Candidates are 13 crystals of four elements. Want effective hole mass at 0.8 mₑ, within 0.1 mₑ. PBEsol in VASP, one at a time.

Known from earlier runs: the band gap of each candidate. See the table.

```
candidate,band gap (eV)
MgZn4S3O2 (Imm2),0.775
Sc5GaInN7 (Cm),0.682
ScGe3H3O6 (R3m),1.783
AuCSN (R3m),0.996
Sc2AlGaN4 (Pmmm),0.474
Mg2Zn2SeS3 (R3m),1.748
AlGaIn3P5 (Cm),1.116
LiInH2F2 (R3m),1.954
AlGaB2As4 (P-42m),0.606
Li4C2S5O (P1),1.691
Sc2ZnGeO6 (I4/m),1.825
CaMgPb2P4 (P222_1),0.548
LaTlAsCl (R3m),1.774
```

For crystals of four elements, a larger band gap mostly goes with a larger effective hole mass. That is from earlier results. We use it to pick the next candidate. First calculation, Mg2Zn2SeS3: 0.4 mₑ. This is below the target, so a crystal with a larger band gap is next: LiInH2F2, with 1.954 eV. It gives 0.8 mₑ. This crystal is the one we wanted. Search done after two runs.